Target: a density of 7.09 g/cm³ ± 0.20 g/cm³, sought among 10 crystals that contain sodium. Each candidate is a separate r2SCAN calculation in the unnamed plane-wave code. The mean atomic mass of each candidate is already known and is listed below.

| candidate | structure | mean atomic mass (u) |
|---|---|---|
| NaAu7O4 | C2/m | 122.1 |
| KNaTa2Se6 | P4/mmm | 89.8 |
| NaPN2 | I-42d | 20.5 |
| Na2Ag2TeSe | P4mm | 78.0 |
| Na3W4O12 | Im-3m | 52.4 |
| NaO | P4_2/mmc | 19.5 |
| Na3CuI4 | P-43m | 80.0 |
| NaAuSe | P6_3/mmc | 99.6 |
| KNa2AsO4 | I-42m | 28.0 |
| NaLiS2 | P3m1 | 23.5 |

The choice was guided by earlier results for crystals that contain sodium: where the mean atomic mass is higher, the density is mostly higher as well.

Starting with NaPN2, the calculated density is 3.17 g/cm³.

The value is below the target, so Na2Ag2TeSe is chosen for its higher mean atomic mass of 78.0 u. Its result is 5.47 g/cm³.

Draw a straight line through the last two results. It reaches the target near a mean atomic mass of 118.5 u. The closest remaining candidate is NaAu7O4 (122.1 u), and it gives 11.36 g/cm³.

On a linear estimate the target corresponds to a mean atomic mass of about 90.1 u. Among those left, KNaTa2Se6 lies closest with 89.8 u. Its result is 5.72 g/cm³.

Taking the last two results as points on a straight line places the target at a mean atomic mass near 97.6 u. With 99.6 u, NaAuSe is the nearest remaining candidate. It gives 7.23 g/cm³.

This crystal meets the target within the tolerance, and the search finished after five runs.